The task is to find, among 10 films that contain copper, a crystal whose surface energy is 1.46 J/m², with a tolerance of 0.04 J/m². Each candidate is calculated in turn using EAM in LAMMPS. The following table shows the mean nearest-neighbour distance of the candidates, as found in earlier calculations.

| candidate | crystal structure | film | mean nearest-neighbour distance (Å) |
|---|---|---|---|
| Co2CuPt(110) | Pmmm | 8.4 Å | 2.52 |
| CoCuAg2(100) | Ama2 | 8.6 Å | 2.59 |
| NiCu4(10-11) | R-3m | 4.3 Å | 2.45 |
| Cu9Au2Pt(0001) | P-3m1 | 6.4 Å | 2.58 |
| Al5Cu(100) | Cmmm | 7.9 Å | 2.61 |
| CoCu2Ag(11-20) | P-6m2 | 5.2 Å | 2.50 |
| Zr2Cu(001) | I4/mmm | 16.6 Å | 2.80 |
| Cu4Au(10-11) | R-3m | 4.6 Å | 2.49 |
| TiCu(101) | P4/nmm | 8.3 Å | 2.60 |
| CuAg(110) | P4/nmm | 4.0 Å | 2.54 |

For films that contain copper, previous results indicate that the surface energy is mostly lower where the mean nearest-neighbour distance is larger. The search makes use of this when choosing the next crystal. Starting with CuAg(110), we obtain a surface energy of 1.23 J/m². Since the value falls short of the target, the next candidate should have a smaller mean nearest-neighbour distance. This is Cu4Au(10-11), at 2.49 Å, which yields 1.45 J/m². The result fits the target, so this is the crystal in question. In all, two runs were made.